Finding a crystal with a chosen formation energy among crystals that contain aluminium

Among 12 crystals that contain aluminium, we are looking for one whose formation energy is -0.89 eV/atom, to within 0.05 eV/atom. Each candidate is calculated in turn with r2SCAN in VASP.

For each candidate, the volume per atom is already known from earlier calculations. The values are collected in the following table.

| candidate | structure | volume per atom (Å³) |
|---|---|---|
| Al2NiRh | P4/mmm | 12.53 |
| Al7As6P | R3 | 22.50 |
| Al2AsP | Pmc2_1 | 21.63 |
| HfAl4Si2GeO14 | Cm | 10.78 |
| Y2Sc4Al3InN10 | C2/m | 11.32 |
| Nb3Al5 | Pmmm | 16.20 |
| Al4In2P5N | Cm | 20.17 |
| Al4Ga2AsP5 | Cm | 20.79 |
| Al4RuOs | P2_1/c | 13.88 |
| LiAl3 | I4/mmm | 15.98 |
| Sc2AlInN4 | C2/m | 11.00 |
| Al2Ga3InAs6 | P3m1 | 23.70 |

Among crystals that contain aluminium, a larger volume per atom usually goes with a higher formation energy, according to earlier results. This helps us decide which candidate to try next.

1. The first candidate is Sc2AlInN4, and its formation energy comes out at -1.36 eV/atom.
2. The value lies below the target, so we turn to Al4RuOs, whose volume per atom of 13.88 Å³ is larger. It comes out at -0.61 eV/atom.
3. Drawing a straight line through the last two results, we expect the target near a volume per atom of 12.80 Å³. The closest remaining candidate is Al2NiRh, at 12.53 Å³, which gives -0.91 eV/atom.

This crystal matches the target of -0.89 eV/atom, so the search ends after three runs.